Which of 10 crystals of space group I4/mmm has a Fermi velocity of 13.657 ×10⁵ m/s, within 0.500 ×10⁵ m/s? The Fermi velocity is calculated for one candidate at a time with PBEsol in GPAW 26.7.0.

Earlier calculations provide the volume per atom for all candidates, shown in the table.

```
candidate  volume per atom (Å³)
Nb2V                      16.01
MoGe2                     14.84
Rh2IrSn                   15.07
AuSn2                     22.88
Ru2W                      14.57
CaCd2                     24.36
AlAu2                     16.29
Ag                        16.79
NiCu2Ag                   12.45
Al                        16.26
```

In earlier results for crystals of space group I4/mmm, volume per atom and Fermi velocity have mostly risen together, a larger volume per atom going with a higher Fermi velocity. This helps decide which candidate to try.

Starting with AlAu2, the Fermi velocity comes out at 11.613 ×10⁵ m/s. The result is below the target. The next candidate, Ag, has a larger volume per atom of 16.79 Å³ and gives 13.978 ×10⁵ m/s. Since the value is within the tolerance, this crystal is the answer, and no further crystals need to be checked.